Among 16 films with (11-20) faces, the aim is to find one whose ionisation energy is 4.52 eV, within 0.07 eV. Each candidate is calculated in turn with PBE using GPAW. Earlier calculations give the band gap of each candidate, as listed below.

<table>
<tr><th>candidate</th><th>crystal structure</th><th>film</th><th>band gap (eV)</th></tr>
<tr><td>In2CS(11-20)</td><td>R3m</td><td>5.8 Å</td><td>0.4</td></tr>
<tr><td>AlGa2As3(11-20)</td><td>P3m1</td><td>8.1 Å</td><td>1.1</td></tr>
<tr><td>Si3Ge2Sn(11-20)</td><td>P3m1</td><td>8.1 Å, H-capped</td><td>1.2</td></tr>
<tr><td>CdSnTe2(11-20)</td><td>R-3m</td><td>8.9 Å</td><td>0.4</td></tr>
<tr><td>InAs(11-20)</td><td>wurtzite</td><td>4.4 Å</td><td>1.8</td></tr>
<tr><td>SiGe2Sn(11-20)</td><td>R3m</td><td>8.3 Å, H-capped</td><td>0.9</td></tr>
<tr><td>Pb3TeSeS(11-20)</td><td>P3m1</td><td>4.4 Å</td><td>1.5</td></tr>
<tr><td>InAlN2(11-20)</td><td>P3m1</td><td>6.7 Å</td><td>1.1</td></tr>
<tr><td>SrCaTeS(11-20)</td><td>R3m</td><td>6.6 Å</td><td>1.3</td></tr>
<tr><td>SiGe5(11-20)</td><td>P3m1</td><td>6.0 Å, H-capped</td><td>1.3</td></tr>
<tr><td>GaInBi2(11-20)</td><td>P3m1</td><td>7.0 Å</td><td>0.4</td></tr>
<tr><td>MgZn3Se2S2(11-20)</td><td>P3m1</td><td>4.0 Å</td><td>2.9</td></tr>
<tr><td>LiCl(11-20)</td><td>wurtzite</td><td>5.9 Å</td><td>5.8</td></tr>
<tr><td>Cd3Te2Se(11-20)</td><td>P3m1</td><td>6.9 Å</td><td>1.4</td></tr>
<tr><td>KYS2(11-20)</td><td>R-3m</td><td>4.0 Å</td><td>3.0</td></tr>
<tr><td>Si3Sn(11-20)</td><td>R3m</td><td>10.2 Å, H-capped</td><td>1.0</td></tr>
</table>

For films with (11-20) faces, earlier results suggest that the ionisation energy is mostly higher where the band gap is larger. The choice of candidates follows this trend.

1. For the first candidate, KYS2(11-20), the result is 5.34 eV.
2. To bring the value down, a crystal with a smaller band gap is chosen: Pb3TeSeS(11-20), at 1.5 eV. It gives 4.84 eV.
3. The result is above the target. The next candidate, SiGe2Sn(11-20), has a smaller band gap of 0.9 eV and gives 4.58 eV.

With this result the target is met, and the search among the crystals is complete.